Calculations in SIESTA 5.4.2 with LDA are used here. They should find the pressure at which Ge3SnSe3S (Pm) reaches a lattice parameter c of 10.633 Å, within 0.010 Å. For this search, the available settings are 0, 1, 2 and 4 GPa. Values in between cannot be calculated.

The first run, at 1 GPa, gives 10.766 Å. Our value is too high. Because pressure usually shortens the lattice parameters, the search moves toward 2 GPa. That run gives 10.713 Å. By a straight line through the last two points, the target lies at about 3.5 GPa. The run at 4 GPa, the nearest setting, gives 10.629 Å. The result matches 10.633 Å within the tolerance. We stop here.

For reference, every run is listed below in sequence.

```
pressure (GPa)	c (Å)
1	10.766
2	10.713
4	10.629
```